## Looking through crystals of three elements for a given effective electron mass

So here's the problem: of 11 crystals of three elements, which one has an effective electron mass of 0.17 mₑ, to within 0.04 mₑ? We'll compute the effective electron mass one candidate at a time, with AM05 in SIESTA 5.4.2. We can start from what earlier calculations tell us, namely the minimum direct gap of each candidate:

| candidate | structure | minimum direct gap (eV) |
|---|---|---|
| Ca3BeF8 | Cmmm | 5.911 |
| Na3AgO2 | R-3m | 1.615 |
| La5ScO9 | P3m1 | 3.306 |
| Li2CN2 | I4/mmm | 3.937 |
| YTaO4 | C2/m | 4.363 |
| MgPb2S3 | Immm | 1.381 |
| Ca3AsCl3 | Pm-3m | 1.826 |
| Rb2HgF4 | I4/mmm | 3.645 |
| Ba3Sn2O7 | I4/mmm | 1.826 |
| ZnCdTe2 | P-4m2 | 0.897 |
| HfSiO4 | Cmmm | 1.704 |

So for crystals of three elements, the earlier results suggest a rule: when the minimum direct gap is larger, the effective electron mass is mostly larger too. We use that to pick candidates. First we calculate YTaO4. The result is 1.05 mₑ. Since that's too high, we look for a smaller minimum direct gap. For MgPb2S3 the minimum direct gap is 1.381 eV, and the result is 0.25 mₑ. If we draw a straight line through the last two points, the target sits at a minimum direct gap near 1.083 eV. The closest remaining candidate is ZnCdTe2, at 0.897 eV, which gives 0.07 mₑ. So where does that leave us? Going by the results so far and the rule we used to steer the search, the crystal we want should have a minimum direct gap somewhere between 0.897 eV and 1.381 eV. None of the candidates we haven't tried yet falls in that window. The closest we got was MgPb2S3, at 0.25 mₑ, so after three runs this is where the search ends without a match.